Finding the strain along [110] under uniaxial stress at which Al2SbAs (P-4m2) reaches a target transverse strain

We look for the strain along [110] under uniaxial stress at which Al2SbAs (P-4m2) has a transverse strain of 0.655 %. A difference of 0.060 % is allowed. The runs use PBE in CP2K. The available settings are -2, -1, +1 and +2 %. Runs at any other setting are not possible.

We start at +2 %. The result is −0.598 %. From physics we know that a crystal that is stretched in one direction usually shrinks across it. The current value is too low, so we move to +1 %. The result is −0.304 %. By a straight line through the last two runs, the target lies near −2.3 %. The nearest setting is −2 %. It yields 0.640 %. The value matches 0.655 % within the tolerance, and no further run is needed.